For ZnCd2F6 (Immm), the pressure giving a minimum direct gap of 3.172 eV (within 0.010 eV) is determined by LDA calculations in CP2K. Runs can be made at 0, 3, 6 and 12 GPa and at no other settings.

The first run, at 0 GPa, gives 3.075 eV. With the value of the first run too low at the extreme setting, the search can proceed in one direction only. It continues with 6 GPa, giving 3.243 eV.

A linear estimate from the last two runs gives about 3.5 GPa. The closest setting available is 3 GPa, which yields 3.176 eV. This lies within the tolerance, and the search is complete.